This search concerns 9 films with (11-20) faces, of which one with an ionisation energy within 0.1 eV of 6.3 eV is to be found. Each candidate is evaluated separately in VASP with PBEsol. These calculations start from structures relaxed with a different method, PBE. For each candidate, the band gap has been obtained in earlier calculations. These values are listed here.

```
candidate,crystal structure,film,band gap (eV)
Al2PN(11-20),R3m,7.0 Å,1.300
LiGaSe2(11-20),–,"8 Å, Se at the surface",1.293
BP(11-20),R-3m,6.4 Å,0.377
LiTaO3(11-20),R3c,10.4 Å,3.390
CdZnS2(11-20),R3m,4.0 Å,2.372
LiScS2(11-20),R-3m,3.7 Å,2.850
AlInSbAs(11-20),R3m,8.7 Å,0.888
Li2Ga2TeSe3(11-20),–,"8 Å, Te at the surface",1.191
InN(11-20),wurtzite,5.4 Å,0.351
```

Among films with (11-20) faces, a larger band gap has mostly been found together with a higher ionisation energy in earlier results, and the search is guided accordingly. Starting with AlInSbAs(11-20), a value of 5.0 eV was obtained. To bring the value up, the next pick had a larger band gap. It was LiScS2(11-20), whose band gap was 2.850 eV, and the result was 6.3 eV. The result lies within the tolerance, and the crystal is taken as the one that was looked for.